There are 11 carbon-doped crystals that contain nitrogen to choose from, and the target is a substitution energy of 2.362 eV, within 0.100 eV. Each candidate gets its own PBEsol calculation in VASP.

Previous calculations supply the change in volume per atom for all of the candidates, collected here.

```
candidate  crystal structure                     defect  change in volume (%)
Ti2InN              P6_3/mmc  C-doped, cell of 32 atoms                 0.740
ZrMoN2                 P-6m2  C-doped, cell of 36 atoms                 0.214
Al5GaN6                 P3m1  C-doped, cell of 48 atoms                 0.514
TiSi5N8                   Pm  C-doped, cell of 28 atoms                 1.067
Sc2InN3                P-3m1  C-doped, cell of 24 atoms                 0.909
GaN                 wurtzite  C-doped, cell of 36 atoms                 0.600
ZrHf4N5                 R-3m  C-doped, cell of 30 atoms                 0.572
LaBN2                    P-1  C-doped, cell of 24 atoms                 0.808
Sn3N4                   P31c  C-doped, cell of 28 atoms                 0.531
Al4PN3                    Pm  C-doped, cell of 32 atoms                 0.327
ZrHf2TiN4             I4/mmm  C-doped, cell of 32 atoms                 0.482
```

Guided by earlier results for carbon-doped crystals that contain nitrogen, the search relies on the finding that those with a larger change in volume per atom mostly show a higher substitution energy.

A calculation for C-doped ZrMoN2 opens the search and yields 0.977 eV.

Since the value is below the target, C-doped TiSi5N8 follows, its change in volume per atom of 1.067 % being larger. It returns 4.103 eV.

A straight line through the last two results puts the target at a change in volume per atom of about 0.592 %. Of the candidates left, C-doped GaN comes nearest (0.600 %), and it gives 3.747 eV.

Since the value is above the target, C-doped Al4PN3 follows, its change in volume per atom of 0.327 % being smaller. It returns 3.017 eV.

After four runs, the search ends without a match. Judging by the results so far and the rule that steered the search, the crystal being sought should have a change in volume per atom between 0.214 % and 0.327 %, yet none of the untried candidates falls in that range. The nearest result came from C-doped Al4PN3, at 3.017 eV.